### Band gap of SiGe (Cm) versus shear strain between [010] and [001]: search for a target value

Target: a band gap of 0.36 eV for SiGe (Cm), within 0.02 eV. The shear strain between [010] and [001] is varied, and each run is calculated with PBE in GPAW 26.7.0. The available settings are limited to 0, +1.5, +3 and +4.5 %.

The first run, at 0 %, gives 0.56 eV. With the value of the first run too high at the extreme setting, the search can proceed in one direction only. It continues with +1.5 %, giving 0.49 eV.

The last two runs, joined by a straight line, point to about +4.3 %. The nearest setting, +4.5 %, gives 0.25 eV. A straight line through the last two runs reaches the target at about +3.1 %. The nearest available setting, +3 %, gives 0.37 eV. The result meets the target of 0.36 eV within tolerance, so the search stops here, after four runs.